Finding the pressure that gives Al2Co (Cmmm) a wanted lattice parameter c

At which pressure does the lattice parameter c of Al2Co (Cmmm) reach 2.85 Å, within 0.01 Å? To answer this, calculations with LDA in VASP are run at several settings. In answering it, we can draw only on calculations at 0, 5, 10 and 15 GPa, the settings at which runs are possible.

Starting at 0 GPa, we obtain 2.92 Å. The result up to this point is too high. It is known that pressure usually shortens the lattice parameters, so the setting has to be shifted accordingly, and with 10 GPa the calculation gives 2.87 Å.

From the last two points, a straight line hits the target at about 14.0 GPa. Running at 15 GPa, as close as the settings allow, yields 2.85 Å. With this result inside the tolerance, the search stops, having taken three runs in total.